**Matching a wanted volume per atom within crystals that contain zirconium**

Target: volume per atom of 10.406 Å³ ± 0.400 Å³ among 11 crystals that contain zirconium. Candidates are calculated one by one with PBE in VASP 6.6.1.

Known mean atomic mass of each candidate:

| candidate | mean atomic mass (u) |
|---|---|
| Zr6Be15Fe8 (Fm-3m) | 38.94 |
| ZrTi3N4 (Cmmm) | 36.36 |
| ZrHfS3O (Amm2) | 63.65 |
| Zr3Hf2S10 (R-3m) | 63.42 |
| BaZrHfPbO6 (Pmmm) | 71.02 |
| ZrSi3O8 (C222) | 25.29 |
| ZrNb3N4 (Pm-3m) | 53.25 |
| Y2Zr2O7 (Fd-3m) | 42.93 |
| Ca2ZrRuO6 (C2/m) | 36.84 |
| BaZrO2 (R3m) | 65.14 |
| CaZr2SnO6 (P4/mmm) | 43.72 |

The choice of candidates follows a trend seen earlier for crystals that contain zirconium. Those with a higher mean atomic mass mostly have a larger volume per atom. Run 1, CaZr2SnO6: 14.341 Å³. The result is too high. Moving to a lower mean atomic mass, ZrSi3O8 at 25.29 u gives 10.217 Å³. This crystal meets the target within the tolerance. The search stops here.